Pressure as a means of setting the band gap of InBSbP (R3m)

At which pressure does the band gap of InBSbP (R3m) reach 0.457 eV, within 0.008 eV? This was determined by PBE+D3(BJ) calculations in CP2K 2026.2. Runs can be carried out at 0, 1.5, 3 and 6 GPa and at no other settings.

A first calculation at 0 GPa gives a value of 0.494 eV.

With the first run at the outermost setting and its value too high, only settings on the opposite side are left to consider. The next run, at 3 GPa, gives 0.421 eV.

A linear estimate from the last two results places the target near 1.5 GPa, so the next run is made at 1.5 GPa, yielding 0.458 eV.

This result is close enough to the target, within the stated tolerance, and the search ends at this point.